**Searching among crystals that contain nickel for a prescribed formation energy**

We seek, among 11 crystals that contain nickel, a crystal with a formation energy of -0.300 eV/atom to within 0.020 eV/atom. Each candidate is calculated in turn with PBE, using Quantum ESPRESSO.

What is known in advance is the mean atomic mass of each candidate, set out below.

```
candidate   structure  mean atomic mass (u)
FeNiPdPt         Cmmm                   104
Ni3PdSi3Ge         Pm                    55
FeNi5           P-3m1                    58
Mn2NiAu        P4/mmm                    91
Ni3Pt2         I4/mmm                   113
HfGaNi2As        I4mm                    88
FeNiB2          I-4m2                    34
Co2NiIr        P2_1/m                    92
Co2NiRuSi8     P4/mmm                    42
FeNi2SbO6          R3                    39
CoNiRu2Si8        R3m                    45
```

For crystals that contain nickel, earlier results suggest a simple guide: a higher mean atomic mass usually comes with a higher formation energy. The choice of candidates follows this rule.

The search starts with FeNi5, and the result is -0.010 eV/atom. Since the result exceeds the target, we turn to a lower mean atomic mass and take FeNiB2, with 34 u, which gives -0.304 eV/atom. That agrees with -0.300 eV/atom within the tolerance, so this crystal is the one we were looking for.